**Tuning the volume per atom of HgRhPb4 (I422) through the strain along [100] under uniaxial stress**

At which strain along [100] under uniaxial stress does HgRhPb4 (I422) reach a volume per atom of 26.192 Å³, within 0.008 Å³? This is answered with PBE calculations in GPAW. Only the settings -0.75, 0, +0.75 and +1.5 % are available for calculation.

The first run, at -0.75 %, gives 26.076 Å³.

The search has so far given a value that is too low. We used the fact that stretching a crystal usually gives it more volume to choose the next setting. That setting is +0.75 %. The result is 26.189 Å³. At +0.75 %, the result of 26.189 Å³ meets the target. This required two runs.